Which of the 9 crystals of space group P3m1 has a heat capacity at 300 K of 19.42 J/(K·mol of atoms), to within 0.07 J/(K·mol of atoms)? The heat capacity at 300 K is calculated for one candidate at a time with PET-OMAD-S in UPET. Values of volume per atom from earlier calculations are available for all candidates:

| candidate | volume per atom (Å³) |
|---|---|
| Cd2SeS | 26.4 |
| Ga3AsP2 | 20.9 |
| MgZn2Te3 | 29.7 |
| MgZn2TeSe2 | 25.6 |
| GaIn2Sb3 | 32.6 |
| MgZn2Se3 | 23.6 |
| MgZnO2 | 11.9 |
| In2SbAs | 31.4 |
| MgZn2S3 | 20.3 |

In earlier results for crystals of space group P3m1, crystals whose volume per atom is larger mostly have a heat capacity at 300 K that is higher as well. This trend steers the search. The first candidate is MgZn2TeSe2, with a calculated heat capacity at 300 K of 23.72 J/(K·mol of atoms). Since the value is too high, MgZnO2 is tried next because of its smaller volume per atom of 11.9 Å³. Its result is 19.38 J/(K·mol of atoms). As this falls within the tolerance, the search ends with this crystal after two runs.